Screening crystals that contain lanthanum for a desired density of states near the Fermi level

The aim is to identify which of 15 crystals that contain lanthanum has a density of states near the Fermi level of 0.72 states/eV per atom, to within 0.05 states/eV per atom. The density of states near the Fermi level is calculated with r2SCAN in VASP, one candidate at a time.

For each candidate, the volume per atom has been determined in previous calculations, as summarised in the table below.

| candidate | volume per atom (Å³) |
|---|---|
| La2Zn3Pt3 (Amm2) | 20.262 |
| La3InN (Pm-3m) | 27.095 |
| LaAgO3 (cubic perovskite) | 13.386 |
| Sr4La (R-3m) | 51.739 |
| La2ZnAgSb4 (P-4m2) | 26.680 |
| La3Tl (Cu3Au type) | 32.553 |
| LaCd4 (I4/mmm) | 25.625 |
| LaRh2 (cubic Laves) | 18.683 |
| SrLaNi2S6 (Fm-3m) | 18.955 |
| LaSi2 (I4_1/amd) | 21.791 |
| LaGaAu (P6_3/mmc) | 23.740 |
| RbLaV2O6 (Fm-3m) | 11.477 |
| LaIr3Si2 (P6/mmm) | 16.841 |
| LaSc3 (Fm-3m) | 27.748 |
| La2Y2Si3 (P-6m2) | 31.679 |

For crystals that contain lanthanum, previous results suggest that the volume per atom and the density of states near the Fermi level tend to rise together: those with a larger volume per atom mostly have a higher density of states near the Fermi level. This serves as a guide in the present search.

Starting with LaAgO3, the calculated density of states near the Fermi level is 0.17 states/eV per atom. To raise the result, a candidate with a larger volume per atom is selected, namely LaCd4 (25.625 Å³). It yields 0.71 states/eV per atom. As this value is within the tolerance of the target, the search is concluded, and this crystal is the one sought.